Find one of 12 crystals of space group P3m1 that contain nitrogen whose degree of spin polarisation near the Fermi level is 26.16 %, within 1.00 %. You compute the candidates one after another using PBEsol in VASP 6.6.1. We start from known values. The next table gives the mean nearest-neighbour distance of each candidate from earlier work.

```
candidate  mean nearest-neighbour distance (Å)
Mn2NCl                                  1.9479
Co2NCl                                  1.9079
CrW3MoN5                                2.1331
TaCrRu2N4                               2.0572
MnSnBiN                                 2.2165
HfCrN2                                  1.9769
HfNbCrN3                                2.1365
TaNbCrN3                                2.1150
TaCrN2                                  1.9099
MnSnAsN                                 2.0756
NbCrN2                                  1.9071
TiWCN                                   2.1588
```

For crystals of space group P3m1 that contain nitrogen, previous calculations show that mean nearest-neighbour distance and degree of spin polarisation near the Fermi level mostly move in opposite directions. A larger mean nearest-neighbour distance thus points to a lower degree of spin polarisation near the Fermi level, and we choose accordingly.

For TiWCN, the first candidate, you obtain 4.71 %. The value is too low. Next is TaCrRu2N4, whose mean nearest-neighbour distance of 2.0572 Å is smaller, and the result is 25.80 %. That matches the target of 26.16 %, and the search ends after two runs.